## Selecting from crystals of space group I4/mmm by density

This section searches 13 crystals of space group I4/mmm for a density of 7.83 g/cm³, within 0.30 g/cm³. Each candidate is calculated in turn with LDA in SIESTA. Each candidate appears below with its known mean atomic mass.

| candidate | mean atomic mass (u) |
|---|---|
| TiH2 | 17 |
| SrPd2Si2 | 71 |
| WGe2 | 110 |
| VAl3 | 33 |
| CdBi2 | 177 |
| ZrH2 | 31 |
| K2MgF4 | 25 |
| Ag2PdH4 | 47 |
| HfH2 | 60 |
| ZrF2 | 43 |
| SrAu2Si2 | 108 |
| SrPd2Ge2 | 89 |
| SrFe2As2 | 70 |

For crystals of space group I4/mmm, earlier results link mean atomic mass and density. A higher value of one mostly comes with a higher value of the other. The choice of candidates follows this. The first candidate is ZrF2. Its density comes out as 5.94 g/cm³. The result is too low. So the search turns to a higher mean atomic mass. The choice is SrPd2Si2, at 71 u. Its result is 6.67 g/cm³. The straight line through the last two results points to a mean atomic mass of about 115 u. The next candidate is WGe2, at 110 u. Its value is 12.32 g/cm³. The value is above the target. The next candidate should have a lower mean atomic mass. SrPd2Ge2 has 89 u, and it gives 7.77 g/cm³. The target of 7.83 g/cm³ is reached within the tolerance. This crystal is the answer, found after four runs.